We searched 17 films with (100) faces that contain phosphorus for an electron affinity of 3.94 eV within 0.10 eV, calculating one candidate at a time with PBEsol in Quantum ESPRESSO. Earlier calculations give the band gap of each candidate:

```
candidate         crystal structure    film  band gap (eV)
GaIn2P3(100)                   Imm2   6.1 Å           0.50
Hf4P4C(100)                  I4/mmm   9.1 Å           0.17
NaLaCd4P4(100)                 P2/m  14.0 Å           0.90
AlGa2As2P(100)                I-4m2   5.9 Å           0.18
BaLiGaP2(100)                 I-4m2   4.0 Å           0.90
Al2GaP3(100)                   Imm2   7.7 Å           1.23
Al4GaP5(100)                    I-4   8.6 Å           0.64
NaLiAsPN4(100)                  I-4   4.9 Å           2.44
AlGa2AsP2(100)                I-4m2   3.9 Å           1.73
Al2Ga3As2P3(100)               Imm2   3.9 Å           1.75
Ga3As2P(100)                   Imm2   5.9 Å           0.19
Ga3In2As4P(100)               I-4m2   8.2 Å           0.94
Al5As3P2(100)                 I-4m2   5.9 Å           0.23
Ba2Sr2P2O(100)               I4/mmm   4.8 Å           0.75
Al2Ga2InP5(100)               I-4m2   3.9 Å           1.67
GaAlP2(100)                  Pmn2_1   5.8 Å           1.10
Al2InAsP2(100)                 Imm2   6.0 Å           0.44
```

Earlier results show that, for films with (100) faces that contain phosphorus, the electron affinity is mostly smaller when the band gap is larger. This guides which candidate comes next.

First up is Al5As3P2(100): 5.21 eV. Too high. Next is Ga3In2As4P(100), with the larger band gap of 0.94 eV, giving 3.98 eV. The target, 3.94 eV, is met within tolerance, so the search ends with this crystal after two runs.